**Adjusting the biaxial strain in the (10-10) plane to reach a target minimum direct gap in Te (P3_121)**

For Te (P3_121), a minimum direct gap of 0.299 eV is wanted, with a tolerance of 0.006 eV. The biaxial strain in the (10-10) plane is changed from run to run, and the minimum direct gap is calculated each time with PBE in VASP. It should be kept in mind that runs are possible at -1.5, -0.75, 0 and +0.75 % and at no other settings.

A value of 0.203 eV is found in the first run, which is made at 0 %.

This value is too low. From a single run it cannot be told in which direction to go, so a second run is made at +0.75 %. It gives 0.175 eV.

The value has moved away from the target. The setting is therefore changed in the other direction, to -0.75 %, where 0.260 eV is obtained.

A straight line through the last two runs reaches the target at about -1.44 %. The nearest setting available is -1.5 %, where 0.298 eV is obtained.

The result is close enough to the target, 0.299 eV, and no further runs are needed. In total, four runs were made.